On the strain along [001] under uniaxial stress needed for a given maximum zone-centre phonon frequency without LO shift in AlRu (CsCl type)

The question here is the strain along [001] under uniaxial stress at which AlRu (CsCl type) attains a maximum zone-centre phonon frequency without LO shift of 326 cm⁻¹, within 1 cm⁻¹, and it is answered by calculations with PET-OMAD-S in UPET 0.3.1. Runs could be performed at -4.5, -3, -1.5 and 0 % and at no other settings.

The search begins at 0 %, which gives 317 cm⁻¹. With the first run placed at the extreme end of the range and its result too low, the search could only move in one direction. -3 % was therefore tried next, giving 326 cm⁻¹. The result falls within the tolerance, which concluded the search.